The aim here is to find the biaxial strain in the (0001) plane that gives Sc2InN3 (P-3m1) an electronic permittivity of 8.395, within 0.010. All runs use r2SCAN+D3(BJ), in the unnamed code. Runs are available only at 0, +1, +2 and +3 %.

The search starts at 0 %. This gives 8.342.

The opening run used the extreme setting at one end. Its result was too low. So the search moves inward to +2 %. This gives 8.464.

By a linear estimate from the last two runs, the target lies at about +0.9 %. The next run is at +1 %, the closest setting. It gives 8.393.

With this, the target is reached. Three runs were needed in total.